Aim: find the strain along [11-20] under uniaxial stress at which W2MoC3 (P-6m2) has a density of 13.15 g/cm³ (tolerance 0.01 g/cm³). Method: PET-OMat-S, run in UPET. Possible settings for the runs: -1, 0, +1 and +2 % only.

Began at +1 % and got 13.07 g/cm³.

As the value is too low and stretching a crystal usually lowers its density, the search moves to -1 %. This gives 13.23 g/cm³.

The last two runs, joined by a straight line, meet the target at roughly 0.0 %. Using 0 %, the nearest available, gives 13.15 g/cm³.

Inside the tolerance, so search finished. Total: three runs.

The table below gives every run, in the order carried out.

| strain (%) | density (g/cm³) |
|---|---|
| 1 | 13.07 |
| -1 | 13.23 |
| 0 | 13.15 |